**Picking one of the crystals of space group P3m1 by its maximum zone-centre phonon frequency without LO shift**

Among 9 crystals of space group P3m1, find one with a maximum zone-centre phonon frequency without LO shift of 745.30 cm⁻¹ (tolerance 20.00 cm⁻¹). Calculations: LDA in CP2K 2026.2, one candidate per run.

Here are the candidates with their mean nearest-neighbour distance, taken from earlier calculations:

```
candidate  mean nearest-neighbour distance (Å)
Bi2SbS3                                   2.79
AlGaInN3                                  1.94
AlGaInP3                                  2.37
Sn2TeSeS2                                 2.68
Si2Ge2SnC                                 2.20
Si5Pb                                     2.37
ZnCdHgS3                                  2.40
AlGaInAs3                                 2.46
AlGaInSb3                                 2.66
```

For crystals of space group P3m1, previous calculations show mean nearest-neighbour distance and maximum zone-centre phonon frequency without LO shift mostly moving in opposite directions: a larger mean nearest-neighbour distance, a lower maximum zone-centre phonon frequency without LO shift. The choice follows from that. I started with AlGaInN3. Its maximum zone-centre phonon frequency without LO shift comes out as 771.80 cm⁻¹. Too high. A larger mean nearest-neighbour distance should help, so Si2Ge2SnC (2.20 Å) comes next and yields 738.15 cm⁻¹. It matches 745.30 cm⁻¹, which ends the search after two runs.